Sequential WC calculations in SIESTA 5.4.2 are used to identify, among 9 crystals that contain tin, a crystal with a band gap of 1.171 eV within 0.090 eV. Structural relaxation was performed with r2SCAN before the property calculations. The candidates and their known mean atomic mass:

| candidate | structure | mean atomic mass (u) |
|---|---|---|
| InAu9Sn2 | P2 | 177 |
| SiSn2PbO8 | P2 | 50 |
| HfSi2SnO8 | Cm | 40 |
| GaCu4Ag2Sn | Amm2 | 82 |
| Ag2AuSn | P3m1 | 133 |
| Zn4SiSn3P8 | C2 | 56 |
| CdSnO3 | R-3 | 56 |
| Ge3Sn9O16 | C222 | 55 |
| HfSiSn2O8 | P2 | 48 |

Among crystals that contain tin, previous calculations indicate that those with a higher mean atomic mass mostly have a smaller band gap, which is used to select the next candidate.

Initial candidate: Ge3Sn9O16, with 1.311 eV. This is above the target, so the next candidate has a higher mean atomic mass: Zn4SiSn3P8, with a mean atomic mass of 56 u. It gives 1.147 eV. With this result, the crystal matching the target of 1.171 eV is found.